Which of 13 crystals that contain zinc has a band gap of 2.132 eV within 0.080 eV? Band gap is calculated one candidate at a time with PW91 in GPAW. Prior structure relaxation: PBE. Each candidate with its mean atomic mass, known beforehand:

```
candidate           mean atomic mass (u)
MgZn3O4 (Cc)                       35.56
ZnCdTeSe (R3m)                     96.09
Zn2Hg3PbS6 (P3m1)                  94.34
ZnAl2P2I2 (C2)                     62.16
MgZn3Ge2Sn2N8 (P1)                 44.70
Zn2GaNi (P4/mmm)                   64.79
MgZn2O3 (Imm2)                     33.84
MgZnO2 (Pmc2_1)                    30.42
Zn2Al3InO8 (Cm)                    32.47
Zn2GeSnN4 (Pc)                     47.27
MgZn2Hg3S6 (P3m1)                  79.10
Zn3Te2Se (I-4m2)                   88.39
CdZnS2 (P6_3mc)                    60.48
```

For crystals that contain zinc, earlier results link a higher mean atomic mass mostly to a smaller band gap. The choice of candidates follows this.

Candidate 1 is MgZn2O3, with a band gap of 1.453 eV.

Since the target is undershot, the next candidate is MgZnO2, whose mean atomic mass is lower at 30.42 u, and it returns 2.065 eV.

Close enough to 2.132 eV, so this is the crystal sought.